Finding the biaxial strain in its plane that gives MoS2 (single layer) a chosen mean nearest-neighbour distance

I want to find the biaxial strain in its plane at which MoS2 (single layer) has a mean nearest-neighbour distance of 2.4160 Å, within 0.0008 Å. For this I use PBE in VASP. The runs I have available cover 0, +0.5, +1 and +1.5 % and nothing in between.

I begin at 0 %, which gives 2.4106 Å.

Since the value is too low and stretching a crystal usually moves its atoms apart, I shift to +1 %. The result there is 2.4180 Å.

A linear estimate based on the last two runs points to about +0.73 %. At +0.5 %, the nearest available setting, the result is 2.4142 Å.

Between +0.5 % and +1 % there is no further setting to try, and the target 2.4160 Å lies between their results. Neither result is within the tolerance. I take +0.5 % as the closest, giving 2.4142 Å, and estimate by a straight line that +0.74 % would hit the target.